Using r2SCAN in the unnamed plane-wave code, we calculate the work function of 17 films that contain nickel one at a time until one comes to 4.16 eV, within 0.06 eV.

For each candidate, the mean nearest-neighbour distance is available from previous calculations and is listed below.

```json
[
  {"candidate": "NiCu2(010)", "crystal structure": "Immm", "film": "3.5 Å", "mean nearest-neighbour distance (Å)": 2.42},
  {"candidate": "NiAuSn8(010)", "crystal structure": "C222", "film": "17.5 Å", "mean nearest-neighbour distance (Å)": 2.70},
  {"candidate": "Ni4SiGe(010)", "crystal structure": "–", "film": "10 Å, Ge at the surface", "mean nearest-neighbour distance (Å)": 2.30},
  {"candidate": "La2Ni2Sn(100)", "crystal structure": "P4/mbm", "film": "11.2 Å", "mean nearest-neighbour distance (Å)": 2.67},
  {"candidate": "MgNi2Sn(110)", "crystal structure": "Heusler", "film": "8.6 Å", "mean nearest-neighbour distance (Å)": 2.57},
  {"candidate": "TiNiGe(110)", "crystal structure": "half-Heusler", "film": "5.9 Å", "mean nearest-neighbour distance (Å)": 2.37},
  {"candidate": "Al5Ni2Cu3(010)", "crystal structure": "Cm", "film": "6.0 Å", "mean nearest-neighbour distance (Å)": 2.42},
  {"candidate": "Ti2NiIrGe2(100)", "crystal structure": "Pmn2_1", "film": "5.8 Å", "mean nearest-neighbour distance (Å)": 2.45},
  {"candidate": "Al7Ni2Cu9(100)", "crystal structure": "–", "film": "9 Å, Ni at the surface", "mean nearest-neighbour distance (Å)": 2.44},
  {"candidate": "In2Ni3Bi2(010)", "crystal structure": "C2/m", "film": "10.4 Å", "mean nearest-neighbour distance (Å)": 2.58},
  {"candidate": "NiPdSn4(101)", "crystal structure": "P4/mmm", "film": "14.6 Å", "mean nearest-neighbour distance (Å)": 2.69},
  {"candidate": "NiAs(11-20)", "crystal structure": "NiAs type", "film": "5.5 Å", "mean nearest-neighbour distance (Å)": 2.32},
  {"candidate": "Ni3PdSi4(001)", "crystal structure": "–", "film": "11 Å, Pd at the surface", "mean nearest-neighbour distance (Å)": 2.28},
  {"candidate": "BeNi(110)", "crystal structure": "CsCl type", "film": "5.5 Å", "mean nearest-neighbour distance (Å)": 2.21},
  {"candidate": "NiAg2Sn(100)", "crystal structure": "Pmn2_1", "film": "9.1 Å", "mean nearest-neighbour distance (Å)": 2.70},
  {"candidate": "Ti2NiPtSi2(100)", "crystal structure": "Pmn2_1", "film": "7.4 Å", "mean nearest-neighbour distance (Å)": 2.39},
  {"candidate": "Zr2Ni(101)", "crystal structure": "I4/mcm", "film": "6.0 Å", "mean nearest-neighbour distance (Å)": 2.59}
]
```

Among films that contain nickel, a larger mean nearest-neighbour distance has mostly gone together with a smaller work function in earlier results. This helps us decide which candidate to try.

We start with Ni3PdSi4(001), which gives 4.58 eV.

To bring the result down, we choose Ti2NiPtSi2(100), whose mean nearest-neighbour distance is larger at 2.39 Å. The calculation gives 4.57 eV.

That is too high, so next comes a crystal with a larger mean nearest-neighbour distance: Ti2NiIrGe2(100), whose mean nearest-neighbour distance is 2.45 Å. It gives 4.58 eV.

For Ti2NiIrGe2(100) the result moved the wrong way, against the rule of thumb, which shows that the mean nearest-neighbour distance does not settle everything. The search continues. To bring the result down, we choose MgNi2Sn(110), whose mean nearest-neighbour distance is larger at 2.57 Å. The calculation gives 4.13 eV.

With this result inside the tolerance, the search has found its crystal after four runs.